The question considered here is which biaxial strain in the (0001) plane gives CaMg2Sb2 (P-3m1) a lattice thermal conductivity at 300 K of 5.0 W/(m K), to within 0.1 W/(m K). It is answered with PBEsol calculations carried out in VASP. The set of settings at which calculations were possible is limited to 0, +1, +2 and +3 %.

The first calculation, at +3 %, gives 3.9 W/(m K).

A value that is too low at an extreme setting leaves only one direction open. Accordingly, +1 % was examined next, and it gave 4.7 W/(m K).

On a linear estimate from the last two points, the target should be reached at roughly +0.3 %. At 0 %, the nearest setting available, the calculation gives 5.0 W/(m K).

This value meets the target of 5.0 W/(m K) within the tolerance, so no further runs are required.

The following table gathers the runs described in this section, listed in the order in which they were performed.

| strain (%) | lattice thermal conductivity at 300 K (W/(m K)) |
|---|---|
| 3 | 3.9 |
| 1 | 4.7 |
| 0 | 5.0 |